### Finding a crystal with a chosen substitution energy among point defects in crystals that contain nitrogen

This search covers 10 point defects in crystals that contain nitrogen. The goal is a substitution energy of 2.6 eV, within 0.2 eV. Candidates are calculated one at a time with PET-MAD-S 1.6+D3(BJ) in UPET. The table below lists the change in volume per atom of each candidate from earlier calculations.

| candidate | crystal structure | defect | change in volume (%) |
|---|---|---|---|
| Si5GeN8 | I-4 | Al-doped, cell of 28 atoms | 1.4 |
| Y2ScInN4 | R3m | Si-doped, cell of 32 atoms | -0.5 |
| HfIN | R-3m | Zr-doped, cell of 24 atoms | 0.3 |
| ScAlN2 | R-3m | Ge-doped, cell of 28 atoms | 0.7 |
| Y2ScGaN4 | R-3m | Al-doped, cell of 32 atoms | -0.9 |
| Sc3AlN4 | I4/mmm | Sn-doped, cell of 32 atoms | 0.6 |
| Y3Al2GaIn2N8 | Cm | Zr-doped, cell of 32 atoms | -1.8 |
| Sc2Ga3InN6 | Pm | Al-doped, cell of 24 atoms | -0.9 |
| GaIn3N4 | Cm | Cd-doped, +1.2% biaxial strain in the (001) plane, cell of 32 atoms | 1.2 |
| InN | zinc blende | Si-doped, cell of 32 atoms | 4.0 |

Earlier data on point defects in crystals that contain nitrogen help here. In these, the substitution energy is mostly higher where the change in volume per atom is larger. This tells us which candidate to try.

We start with Si-doped Y2ScInN4. The result is -0.1 eV.

Too low. We move to a larger change in volume per atom and choose Cd-doped GaIn3N4 (1.2 %). The result is 2.6 eV.

The tolerance is met. We have found the crystal we were looking for.